Adjusting the biaxial strain in the (001) plane to set the volume per atom of ZrHf2SnS8 (P2/m)

For ZrHf2SnS8 (P2/m), the aim was to find the biaxial strain in the (001) plane at which the volume per atom came to 22.7 Å³, to within 0.1 Å³. This was done by calculations with PBE+D3(BJ), using GPAW. Calculations could be performed at 0, +1.2, +2.4 and +3.6 %, and at these settings alone.

At 0 %, the first calculation yielded 22.0 Å³.
Because stretching a crystal usually gives it more volume, and the value up to this point was too low, +2.4 % was taken as the next setting. It yielded 22.7 Å³.
It fell within the tolerance, so the search stopped at this point.